Crystals of four elements: screening by transverse speed of sound

Target: a transverse speed of sound of 1.445 km/s (within 0.100 km/s) among 13 crystals of four elements. Candidates are calculated one at a time with LDA using VASP 6.6.1.

Earlier calculations provide the mean nearest-neighbour distance for all candidates, as shown here.

```
candidate            mean nearest-neighbour distance (Å)
Ga3SbAsP (P3m1)                                     2.41
ZnCd2Hg3Te6 (Cm)                                    2.71
MgZn2CdO4 (P-4m2)                                   1.98
In2BAsP2 (Imm2)                                     2.17
Sc2ZnSe2S2 (Cmm2)                                   2.38
SrCaTi2O6 (Fm-3m)                                   2.08
SiGeSnN4 (P2_1/m)                                   1.80
SrTi2PbO6 (Fm-3m)                                   2.10
Ga3InSbP3 (R3m)                                     2.42
Cd4TeSe2S (Pm)                                      2.58
BaLaFe2O6 (Fm-3m)                                   2.07
BaScO2F (P4/mmm)                                    2.22
Ba3ZrHf2O9 (P4/mmm)                                 2.23
```

The candidates are crystals of four elements. Earlier results for crystals of four elements indicate that a larger mean nearest-neighbour distance mostly comes with a lower transverse speed of sound, and this guides which candidate is tried.

Starting with SiGeSnN4, the calculated transverse speed of sound is 3.469 km/s. The result exceeds the target. Next is Ba3ZrHf2O9, whose mean nearest-neighbour distance is larger at 2.23 Å, and it gives 3.742 km/s. With Ba3ZrHf2O9, the result moved the wrong way despite its mean nearest-neighbour distance. Other factors play a part, and the search goes on. The next candidate, ZnCd2Hg3Te6, has a larger mean nearest-neighbour distance of 2.71 Å and gives 1.490 km/s. With this result the crystal meets the target of 1.445 km/s, after three runs in all.